Using PBEsol in the unnamed plane-wave code, I went through 14 films with (101) faces that contain oxygen one at a time to find one with an electron affinity of 1.86 eV, allowing 0.10 eV. For each candidate, the band gap from earlier calculations is shown in the table.

| candidate | crystal structure | film | band gap (eV) |
|---|---|---|---|
| ZrSiO4(101) | I4_1/a | 12.9 Å | 3.6 |
| TeO2(101) | P4_12_12 | 8.1 Å | 2.3 |
| ScVO4(101) | I4_1/a | 8.8 Å | 2.7 |
| HfO2(101) | P4_2/nmc | 11.7 Å | 4.2 |
| CaMoO4(101) | I4_1/a | 4.7 Å | 4.4 |
| MgTaNbO6(101) | P-42_1m | 8.4 Å | 2.9 |
| GeO2(101) | rutile | 4.8 Å | 3.4 |
| ZrO2(101) | – | 15 Å, O at the surface | 3.6 |
| CaWO4(101) | I4_1/a | 9.5 Å | 4.3 |
| BeO(101) | P4_2/mnm | 4.6 Å | 5.3 |
| Bi2TeO2(101) | I4/mmm | 11.4 Å | 0.6 |
| Ba3Sc2O6(101) | I4/mmm | 12.1 Å | 2.5 |
| TiO2(101) | I4_1/amd | 3.5 Å | 3.1 |
| Ge3S2O4(101) | – | 7 Å, S at the surface | 1.0 |

In earlier results for films with (101) faces that contain oxygen, the electron affinity was mostly smaller when the band gap was larger, which I used to pick the next candidate.

My first pick was HfO2(101), with a result of 2.62 eV. That was too high, so I took a crystal with a larger band gap next: BeO(101), with a band gap of 5.3 eV. It gave 1.87 eV. With this crystal inside the tolerance, the search was complete after two runs.